For Rh (fcc), we look for the share of Rh replaced by Co that brings the mean nearest-neighbour distance to 2.71 Å, to within 0.01 Å, using MACE-MPA-0 calculations in MACE. Runs can be done only at 0, 25, 50, 75 and 100 %, and at no other settings.

Run one is at 25 % and comes out at 2.68 Å.

The value is too low so far. One run is not enough to tell which direction helps, so we try 75 % next, which gives 2.57 Å.

By a linear estimate from the last two points, the target sits at about 11 %. The run at 0 %, the closest available, gives 2.71 Å.

That falls within tolerance, which finishes the search in three runs.